Goal: find one of 12 crystals that contain hafnium with a formation energy of -1.3090 eV/atom, within 0.0800 eV/atom. Candidates are calculated one by one with r2SCAN in the unnamed plane-wave code. For all candidates, the mean atomic mass is known in advance:

```
candidate           mean atomic mass (u)
HfVWC2 (R3m)                        87.5
Hf3AlN (Cmcm)                      115.3
Hf2NbMoN4 (I-4m2)                   75.2
Ba3HfTi2O9 (P-3m1)                  55.3
HfGe2SnO8 (I-4)                     47.5
BaHfCr2O7 (Imma)                    48.3
HfTiPd6 (P4/mmm)                   108.1
HfVB2 (Pmn2_1)                      62.8
HfTiZn2O6 (R3)                      45.3
ZrHfNb2N4 (P-6m2)                   63.9
HfRu2PbO6 (P4/mmm)                  68.4
HfZnCu2S4 (I-42m)                   62.4
```

In earlier results for crystals that contain hafnium, the mean atomic mass and the formation energy mostly rise together. A higher mean atomic mass points to a higher formation energy. This guides the search.

The search begins with HfVWC2, which gives -0.5158 eV/atom. Too high. We pick a candidate with a lower mean atomic mass, HfRu2PbO6 (68.4 u). The result is -1.3317 eV/atom. This is the one that was looked for. The search stops after two runs.